Locating the target transverse speed of sound in a screen of crystals of space group P-4m2

This report tracks a search among 9 crystals of space group P-4m2 for a transverse speed of sound of 3.653 km/s within 0.040 km/s, using SevenNet-0 in SevenNet, one candidate per run.

The candidates and their known mean atomic masses are listed below.

| candidate | mean atomic mass (u) |
|---|---|
| Fe3Co2Ni7 | 58 |
| NbV5Pt2 | 92 |
| Nb5Pt2Mo | 119 |
| SiGe3 | 61 |
| Si3Ge | 39 |
| ZrNbO4 | 41 |
| Al2WMo5 | 90 |
| Al2Ga4As3P3 | 54 |
| Hg2SeS | 128 |

Earlier results for crystals of space group P-4m2 show that those with a higher mean atomic mass mostly have a lower transverse speed of sound. This guides the choice.

Starting with Fe3Co2Ni7, we obtain a transverse speed of sound of 2.404 km/s. Since the value is too low, we pick Si3Ge, whose mean atomic mass is lower at 39 u. The result is 3.630 km/s. That matches the target of 3.653 km/s, so this crystal is the one sought. The search ends after two runs.